## The maximum zone-centre phonon frequency without LO shift of crystals of two elements: locating a match

Among 9 crystals of two elements, which one has a maximum zone-centre phonon frequency without LO shift of 249.76 cm⁻¹ (within 10.00 cm⁻¹)? We compute candidates singly with rev-vdW-DF2 in VASP 6.6.1. From earlier calculations we already know the mean nearest-neighbour distance of every candidate. The table collects these values.

```
candidate     structure  mean nearest-neighbour distance (Å)
CdCl2              R-3m                               2.6571
BiP5                 Cm                               2.3211
PbS           rock salt                               2.9819
SnSe             P4/nmm                               2.8904
GaS                R-3m                               2.3513
AuO2               R-3m                               2.1155
Mg2Pd      antifluorite                               2.7174
HgBr2          P4_2/nmc                               2.6744
BN                 Fmm2                               1.4491
```

We let earlier results guide the choice: for crystals of two elements, the maximum zone-centre phonon frequency without LO shift is mostly lower where the mean nearest-neighbour distance is larger.

A first calculation for PbS yields 69.03 cm⁻¹. We need a smaller mean nearest-neighbour distance and take Mg2Pd, with 2.7174 Å. It returns 256.74 cm⁻¹. With this the target 249.76 cm⁻¹ is reached, and this crystal is our answer. The search uses two runs.